# Candidates among crystals of space group P-3m1 for a specified volume per atom

The aim is to find, among 11 crystals of space group P-3m1, a crystal with a volume per atom of 24.5 Å³, to within 0.6 Å³. Each candidate is calculated in turn with PBE in VASP. The table shows the mean atomic mass, which is known for all candidates.

```
candidate,mean atomic mass (u)
Al2Cu,39
Tb4WO,139
Li3Ta2O,66
Sc2TiTe3,87
La,139
Hf2B5,59
LiGe4N3,42
As2F3,41
AgSnCl2,74
Al3H8,8
MgCd3Se2,87
```

Guide for the choice: in earlier results for crystals of space group P-3m1, crystals with a higher mean atomic mass have mostly had a larger volume per atom.

1. The first candidate is La, and its volume per atom comes out as 37.7 Å³.
2. Above the target, so the next candidate should have a lower mean atomic mass. Li3Ta2O, at 66 u, gives 13.6 Å³.
3. The result is below the target. Next is Sc2TiTe3, whose mean atomic mass is higher at 87 u. It gives 24.6 Å³.

This is the crystal I was looking for, so the search ends here.